## Target density for TiTa (Cmmm) and the biaxial strain in the (010) plane that gets there

The question is at what biaxial strain in the (010) plane the density of TiTa (Cmmm) reaches 10.799 g/cm³, to within 0.010 g/cm³. It is answered by calculations with PBE in VASP 6.6.1. We can run at -1, -0.5, 0, +0.5 and +1 % and at no other settings.

We begin at 0 %, which gives 10.752 g/cm³. Current result too low. Physically, stretching a crystal usually lowers its density. That points towards -0.5 %, which returns 10.800 g/cm³. That is near enough to 10.799 g/cm³. Search finished after two runs.